We sought the crystal among 11 crystals that contain germanium whose density is 2.65 g/cm³, within 0.30 g/cm³. The density was calculated for one candidate at a time with r2SCAN+D3(BJ)-ATM in the unnamed code. The following table lists the mean atomic mass, which is known for every candidate.

```
candidate   structure  mean atomic mass (u)
Pt2Ge          I4/mmm                154.26
V3Ge            Pm-3n                 56.36
SiGeO4             P1                 27.45
CdGeO3            R-3                 46.61
MgGeN2         Pna2_1                 31.24
Ti2SiGeO8       I-4m2                 27.04
Ge2SnSe3S3       P31m                 66.34
GeO2            I-42d                 34.88
Ca2Ge3O8         C2/m                 32.77
WSiGe            I4mm                 94.85
MgZnSiGeP4        I-4                 39.29
```

The search is guided by a trend seen in earlier results for crystals that contain germanium. In these, a higher mean atomic mass is mostly accompanied by a higher density.

The first candidate was GeO2, with a density of 3.69 g/cm³. The value was too high. The next candidate, SiGeO4, has a lower mean atomic mass of 27.45 u, and it gave 2.60 g/cm³. The target was reached with SiGeO4, at 2.60 g/cm³.